This search covers 13 crystals that contain tin. The target effective electron mass is 0.6 mₑ, within 0.1 mₑ. Candidates are calculated one after the other with PBEsol in VASP. The candidates and their band gap, as known from earlier calculations, are as follows.

```
candidate     structure  band gap (eV)
Cs2ZnSnI6          P4/m           0.46
Ge3SnS8              C2           2.06
Hf3SnO8            Fmm2           3.64
CaMoSnO6           P312           2.01
SnPbS4              I-4           0.84
Zr2SiSnO8          Amm2           1.66
CsRbSn2Pb2O7         P3           2.78
ZrTi2SnO8           I-4           2.35
ZrSn2N4              Pm           0.74
Hf2GeSnO8          P2/m           1.94
GeSn2N4           I-42d           0.69
Li4SnO4            I4/m           1.54
TiSnO4             P312           3.35
```

Earlier data on crystals that contain tin: band gap and effective electron mass mostly rise together. So a larger band gap points to a larger effective electron mass. This guides the selection.

1. First candidate: ZrTi2SnO8. Its effective electron mass comes out at 1.2 mₑ.
2. The result is too high. Next is a crystal with a smaller band gap: SnPbS4, with 0.84 eV. It gives 0.2 mₑ.
3. A straight line through the last two results puts the target at a band gap of about 1.44 eV. Of the candidates left, Li4SnO4 comes nearest with 1.54 eV, and it gives 0.6 mₑ.

It meets the target of 0.6 mₑ within the tolerance. The search stops after three runs.